**WMoSe2S2 (P-6m2): finding the right biaxial strain in the (0001) plane for a target density**

This search looks for the biaxial strain in the (0001) plane that brings the density of WMoSe2S2 (P-6m2) to 7.848 g/cm³ (tolerance 0.010 g/cm³). Calculations use PET-OMAD-S+D3(BJ) in UPET 0.3.1. The available settings are limited to -1, -0.5, 0, +0.5 and +1 %, and the answer must be sought among these.

At 0 % the first run comes out at 7.909 g/cm³. +1 % is the next setting to try, since the current value is too high and stretching a crystal usually lowers its density. It comes out at 7.788 g/cm³. Going by a linear estimate, about +0.50 %. The nearest setting is +0.5 %, giving 7.847 g/cm³. Close enough to 7.848 g/cm³, so we're done.

Below is the full list of runs described above, kept in run order.

| strain (%) | density (g/cm³) |
|---|---|
| 0 | 7.909 |
| 1 | 7.788 |
| 0.5 | 7.847 |